Among 15 crystals that contain carbon, one was sought with a bulk modulus of 104 GPa, within 10 GPa. The SevenNet-l3i5 calculations, run in SevenNet, took one candidate at a time. Earlier calculations had already given the volume per atom of each candidate, as listed below.

| candidate | structure | volume per atom (Å³) |
|---|---|---|
| Hf2Ti6C5 | R-3m | 13.14 |
| ZrSi7C8 | R3m | 11.22 |
| Nb2WCN2 | P-6m2 | 11.14 |
| Ca3TiBi2C | P-6m2 | 25.89 |
| Si3GeSn2C4 | R3m | 14.65 |
| TaVWC3 | P3m1 | 10.26 |
| Zr2HfCN2 | I4/mmm | 12.44 |
| Si16GeC3 | P1 | 17.13 |
| HfMoCN | R3m | 11.23 |
| TaSiC2 | P-4m2 | 12.39 |
| Si3Sn4C | P3m1 | 25.05 |
| Ta5Al2C3 | R-3m | 13.86 |
| ScTaInC | P3m1 | 16.82 |
| Ga4CO4 | Cmc2_1 | 14.16 |
| Ti2NbP2C | P3m1 | 13.78 |

This rule held for crystals that contain carbon in earlier results: those with a larger volume per atom mostly had a lower bulk modulus. It shaped the order of the search. First came Si3GeSn2C4, and its bulk modulus turned out to be 142 GPa. The value was too high, pointing to a larger volume per atom. The next candidate, ScTaInC with 16.82 Å³, gave 126 GPa. That was too high, so the next candidate had a larger volume per atom: Si16GeC3, with 17.13 Å³. It gave 100 GPa. This crystal met the target, and the search ended there.